The strain along [001] under uniaxial stress at which the density of Ba2ZrTiO6 (Fm-3m) reaches 6.354 g/cm³, within 0.005 g/cm³, is determined from LDA calculations performed with GPAW. The search was confined to the discrete settings 0, +1, +2 and +3 %.

The first run, at 0 %, gives 6.421 g/cm³. Because stretching a crystal usually lowers its density and the current value was too high, +2 % was chosen for the next run, giving 6.352 g/cm³. With this value, the target of 6.354 g/cm³ is reached within the tolerance after two runs, and the search was stopped. If the runs are interpolated, exactly 6.354 g/cm³ is reached at about +1.94 %.